A hunt through crystals of space group R3m that contain phosphorus for a target elastic constant C44

Which of 8 crystals of space group R3m that contain phosphorus has an elastic constant C44 of 55 GPa, within 1 GPa? To find out, we calculate the elastic constant C44 with MACE-MPA-0 in MACE, one candidate at a time.

Previous calculations provide a starting point: the formation energy of each candidate, shown here.

```
candidate   formation energy (eV/atom)
Ga4SbAsP2                      −0.2984
LuYBiP                         −1.1845
Ga5As4P                        −0.3622
Cu4SiP10                       −0.0976
In2AsP                         −0.2337
Al2In3As4P                     −0.3217
Al4GaAs4P                      −0.4738
Al7Sb3P4                       −0.3570
```

Among crystals of space group R3m that contain phosphorus, a higher formation energy has mostly gone together with a lower elastic constant C44 in earlier results. That helps decide which candidate to try.

The search begins with Cu4SiP10, giving 30 GPa. That is too low, so the next pick has a lower formation energy: LuYBiP, at −1.1845 eV/atom. It gives 55 GPa. This is the crystal we were looking for.